## Adjusting pressure to set the mean nearest-neighbour distance of Rb12IBr10Cl (C2/m)

Target: a mean nearest-neighbour distance of 3.3050 Å (tolerance 0.0090 Å) for Rb12IBr10Cl (C2/m), adjusted through the pressure. Method: PBEsol, GPAW. Calculations are available only at 0, 1.5, 3 and 4.5 GPa.

The search starts at 3 GPa, with a result of 3.3500 Å. Because pressure usually brings the atoms closer together and the present value is too high, setting 4.5 GPa was taken next. It gave 3.3023 Å. The deviation from the target of 3.3050 Å is within the tolerance, and the search ends after two runs.